To find at which biaxial strain in the (0001) plane the effective hole mass of MgI2 (CdI2 type) comes to 0.681 mₑ, within 0.004 mₑ, we ran calculations with PBE+D3(BJ) in VASP. Calculations can be run only at the following settings: -1.2, 0, +1.2 and +2.4 %.

At +2.4 %, the first calculation gives 0.607 mₑ. The starting setting sat at the edge of what is available, and the value it produced is too low. That leaves only settings on one side. Running +1.2 % next gives 0.608 mₑ. The last step went the right way but not far enough, so the next run is at -1.2 %, further on. It gives 0.694 mₑ. Because the target lies between the values found at -1.2 % and +1.2 %, the setting 0 % in between is tried. It gives 0.682 mₑ. This meets the tolerance, and no further runs are needed. By interpolation between the runs, the setting for exactly 0.681 mₑ is about +0.02 %.

For reference, all runs are collected in the following table in the order they were made.

| strain (%) | hole mass (mₑ) |
|---|---|
| 2.4 | 0.607 |
| 1.2 | 0.608 |
| -1.2 | 0.694 |
| 0 | 0.682 |